At which biaxial strain in the (001) plane the mean nearest-neighbour distance of NbCoSn (half-Heusler) comes to 2.577 Å, within 0.002 Å, is settled here by calculations with r2SCAN in GPAW. Within this work, runs are possible at -1.5, -0.75, 0, +0.75 and +1.5 % and at no other settings.

At -0.75 %, the first run yields 2.559 Å. It is known that stretching a crystal usually moves its atoms apart. With the present value too low, the next run therefore uses 0 %, which yields 2.568 Å. According to a linear estimate from the last two runs, the target lies near +0.75 %. The closest available setting, +0.75 %, gives 2.577 Å. Since this result is close enough to the target of 2.577 Å, the search ends.